**Search among crystals with the cubic Laves structure by bulk modulus**

Which of 10 crystals with the cubic Laves structure has a bulk modulus of 265.0 GPa, within 6.0 GPa? The bulk modulus is calculated for one candidate at a time with SevenNet-0 in SevenNet.

Earlier calculations give the following values of mean nearest-neighbour distance for the candidates.

| candidate | mean nearest-neighbour distance (Å) |
|---|---|
| ZrFe2 | 2.636 |
| GdCd2 | 3.145 |
| MgZn2 | 2.766 |
| LaAl2 | 3.045 |
| ZrV2 | 2.752 |
| KPb2 | 3.594 |
| Co2Mo | 2.486 |
| ThNi2 | 2.734 |
| ThIr2 | 2.885 |
| ZrCo2 | 2.590 |

Among crystals with the cubic Laves structure, a larger mean nearest-neighbour distance has mostly gone with a lower bulk modulus in earlier results, and the search uses this as a guide.

For ZrCo2, the first candidate, the result is 166.8 GPa.

Since the result is too low, the next candidate has a smaller mean nearest-neighbour distance. Co2Mo, with 2.486 Å, gives 265.6 GPa.

This is the crystal that was looked for, and the search ends here.